ZrSnPb2O6 (Amm2): finding the biaxial strain in the (100) plane that gives a target volume per atom

The aim was a volume per atom of 14.602 Å³ for ZrSnPb2O6 (Amm2), within 0.030 Å³, by varying the biaxial strain in the (100) plane. Calculations used MACE-MPA-0 in MACE. Only -3, -2, -1 and 0 % are available as settings for the runs.

The run at 0 % gives 14.787 Å³.

It is known that stretching a crystal usually gives it more volume. The result so far was too high, so the next setting was −1 %. This gave 14.589 Å³.

The search stops here, since the result matches 14.602 Å³ within the tolerance.